Sought is a crystal among 15 crystals of space group P4/m whose mean nearest-neighbour distance lies within 0.0600 Å of 2.5016 Å. Calculations use PET-OMAD-S in UPET, one candidate after another.

Each candidate's mean atomic mass is listed here:

```
candidate   mean atomic mass (u)
CrReS6                     53.82
Li2TaAsO6                  36.57
SrHfB4C4                   35.74
Li2WSnO6                   41.24
Li2TaVO6                   34.18
Ni8WMo                     74.93
BaSrCa8                    54.56
SrTiB4C4                   22.68
Cs2GeSnI6                 121.86
SrZrB4C4                   27.01
Sr2NbWO6                   54.80
Na8PtIrO8                  38.85
Cs2SnPbI6                 135.31
La4InSi4Sn                 90.15
Y4AlPd4Bi                 101.73
```

Since earlier results for crystals of space group P4/m mostly pair a higher mean atomic mass with a larger mean nearest-neighbour distance, this trend directs the search. Starting with Y4AlPd4Bi, the result is 2.8175 Å. The result lies above the target, so La4InSi4Sn, whose mean atomic mass is lower at 90.15 u, is tried. It gives 2.7742 Å. To bring the value down, Ni8WMo is taken next, since its mean atomic mass is lower (74.93 u). The result is 2.5038 Å. Since this result meets the target within the tolerance, this crystal is the answer.